Question: at which uniaxial strain along z does the pressure of Hf (hcp) reach -1.1 GPa, within 0.1 GPa? Calculations with r2SCAN in the unnamed plane-wave code answer it. Runs are possible only at +0.5, +1, +1.5, +2, +2.5 and +3 %.

Starting at +0.5 %, the calculation returns -0.6 GPa.

The current result is too high. It is known that stretching a crystal lowers the pressure in it. This points to +1.5 %, which gives -1.6 GPa.

By a straight line through the two latest runs, the target falls at about +1.00 %. The closest setting, +1 %, yields -1.1 GPa.

With this result inside the tolerance, the search ends. It takes three runs in all.